The aim was to find which of 11 films with (010) faces has an ionisation energy of 7.5 eV to within 0.1 eV. Candidates were calculated one after another with VASP 6.6.1 at the HSE03 level. The structures used here were obtained from a preceding relaxation with PBEsol. Values of the band gap are available from earlier calculations for all candidates and are collected in the following table.

```
candidate        crystal structure                    film  band gap (eV)
Sc2AlIn3N6(010)                  –  10 Å, N at the surface            1.1
Al4Sb3As(010)                   Cm                  10.7 Å            0.9
Na2SO4(010)                   Fddd                   7.3 Å            5.6
In3Sb2P(010)                  Imm2                  20.1 Å            0.7
AlH3(010)                     Pnnm                  11.0 Å            3.7
AlGa3Sb4(010)                   Cm                  10.8 Å            0.9
Al5As3P2(010)                   Cm                   5.9 Å            0.7
Ta2O5(010)                       –  13 Å, O at the surface            2.0
YSc2N3(010)                   Immm                   9.3 Å            0.9
GeSnO4(010)                 P2_1/c                   4.6 Å            3.3
SnS(010)                      Pnma                   4.0 Å            1.7
```

Candidates were selected with the help of earlier results for films with (010) faces, which show that a larger band gap mostly coincides with a higher ionisation energy.

The calculation for Sc2AlIn3N6(010), chosen as the first candidate, yielded 4.3 eV. A crystal with a larger band gap was required, since the result was too low. For AlH3(010), with 3.7 eV, the calculation yielded 6.8 eV. The value being below the target, the next candidate was Na2SO4(010), which has a larger band gap (5.6 eV). It gave 7.5 eV. Since this result lies within the tolerance, the search was concluded with this crystal.